The question was at which biaxial strain in the (10-10) plane the density of states near the Fermi level of Sc2In (P6_3/mmc) reached 1.368 states/eV per atom, within 0.010 states/eV per atom. It was answered with PBEsol calculations in VASP. Runs were available for -3.6, -2.4, -1.2 and 0 %, and only for these.

At 0 %, the starting point, the result was 1.435 states/eV per atom. The first run used a setting at one end of the range and gave a value that was too high. The search therefore moved to the only side left and tried -2.4 %, which gave 1.341 states/eV per atom. The straight line through the last two points crossed the target at about -1.7 %. At -1.2 %, the nearest setting, the result was 1.391 states/eV per atom. The closest result was 1.391 states/eV per atom, obtained with -1.2 %. No setting fell within the tolerance: the neighbouring settings -2.4 % and -1.2 % gave results on either side of 1.368 states/eV per atom, and a straight line between them reached it at about -1.8 %.